I want the pressure at which NiPt (P4/mmm) has a maximum zone-centre phonon frequency without LO shift of 250.3 cm⁻¹, to within 2.0 cm⁻¹. The runs are MEAM calculations in LAMMPS. I can only run the calculations at 0, 4, 8 and 16 GPa.

Starting point: 0 GPa, giving 240.4 cm⁻¹. The first run already sat at an end of the available settings and gave a value that is too low. Only one direction is left to try. I took 4 GPa, which gives 251.0 cm⁻¹. The result matches the target of 250.3 cm⁻¹ closely enough, so I end the search.